**Adjusting the biaxial strain in its plane to reach a wanted band gap in HfS2 (single layer)**

Our target is a band gap of 1.40 eV for HfS2 (single layer), with a tolerance of 0.01 eV. The quantity to vary is the biaxial strain in its plane. Calculations are done with PBE in VASP 6.6.1. The calculations are limited to the settings 0, +0.75, +1.5 and +2.25 %.

Step 1: run at +1.5 %. The value is 1.48 eV. The value exceeds the target. We do not yet know the direction of change, so a second run is made at 0 %. The result is 1.31 eV.

The linear estimate is +0.79 %. Of the available settings, +0.75 % is nearest. It yields 1.40 eV. That is close enough to 1.40 eV. No further run is needed.